We ask which of 13 crystals of space group Amm2 has a mean nearest-neighbour distance of 2.7462 Å, within 0.0300 Å, and calculate the mean nearest-neighbour distance one candidate at a time with PET-OMat-S in UPET.

Each candidate comes with a known mean atomic mass, listed below.

| candidate | mean atomic mass (u) |
|---|---|
| In4As3N | 87.26 |
| TaSb2PO10 | 43.96 |
| In4AsP3 | 78.39 |
| In4SbAs2P | 95.23 |
| CoNi5Si2Ge | 53.47 |
| Ga4AsP3 | 55.84 |
| TiWSi4 | 57.34 |
| Cd4SeS3 | 78.10 |
| NbMnC2 | 42.97 |
| Si3Ge3SnC | 54.11 |
| WMo | 139.90 |
| Ti2TaRu3Ge3 | 88.64 |
| Ti3CoPt2Si2Ge | 80.17 |

Earlier results for crystals of space group Amm2 show that those with a higher mean atomic mass mostly have a larger mean nearest-neighbour distance. This guides the choice of candidates.

The first candidate is Ti3CoPt2Si2Ge, and its mean nearest-neighbour distance comes out as 2.4334 Å.

Since the value lies below the target, we choose a higher mean atomic mass and calculate In4SbAs2P (95.23 u), which gives 2.6577 Å.

The value falls short, so we move to WMo, with a higher mean atomic mass of 139.90 u. It returns 2.7450 Å.

This crystal is the one the search looks for, so it ends here.